Finding the share of Pb replaced by Sn that gives Pb4TeSe2S (Pmmm) a chosen volume per atom

This search looks for the share of Pb replaced by Sn at which the volume per atom of Pb4TeSe2S (Pmmm) equals 27.46 Å³, to within 0.08 Å³. All runs are done with LDA in CP2K 2026.2. The search is limited to the settings 0, 25, 50, 75 and 100 %, since runs are possible there and nowhere else.

The first setting is 25 %, and it gives 27.21 Å³. The result is too low, but a single run does not show the direction. The next run, at 50 %, gives 26.93 Å³.

A straight line through the last two points crosses the target at about 3 %. Of the available settings, 0 % is nearest. It gives 27.61 Å³. No available setting meets the target. The neighbouring settings 0 % and 25 % give results on either side of 27.46 Å³, but both miss the tolerance. Closest is 0 %, at 27.61 Å³. Linear interpolation puts the target at about 9 %.